Selection from crystals of three elements for a given formation energy

Looking among 9 crystals of three elements for a formation energy of -2.921 eV/atom within 0.100 eV/atom. Formation energy is calculated for one candidate at a time, with MACE-MPA-0 in MACE 0.3.16.

The mean nearest-neighbour distance of each candidate is known from earlier calculations.

```
candidate,structure,mean nearest-neighbour distance (Å)
Cu3AgPt,R3m,2.6317
Nb3CrN4,C2/m,2.1355
Cd2SnO4,spinel,2.0987
YGa7P8,P3m1,2.4116
NiPtIr6,P-6m2,2.6938
ZrSi3O8,P3m1,1.6485
SrHfO3,Cmcm,2.1958
NiRuGe2,Pmn2_1,2.4265
HgPb3Se4,R-3m,3.0386
```

Earlier results for crystals of three elements show that those with a larger mean nearest-neighbour distance mostly have a higher formation energy. This guides the choice. Beginning with NiPtIr6, the result is 0.111 eV/atom. To bring the result down, ZrSi3O8 was tried, having a smaller mean nearest-neighbour distance of 1.6485 Å. It gives -2.961 eV/atom. This crystal meets the target of -2.921 eV/atom within tolerance. Search ends.